So, for WTe2 (P6_3/mmc): which number of layers brings its band gap to 1.02 eV, to within 0.01 eV? We'll work it out with LDA, using FLEUR. All structures had already been relaxed with r2SCAN+rVV10 before these calculations. Keep in mind that the choices are 1, 2, 3 and 4 layers. We can't do a run at any other setting.

We start at 3 layers and get 0.99 eV. The value is below the target, but one run doesn't tell us which way to move. At 4 layers we get 0.94 eV. Wrong direction, so we go the other way, to 2 layers, and get 1.02 eV. This is close enough to 1.02 eV, within the tolerance, so the search is done after three runs.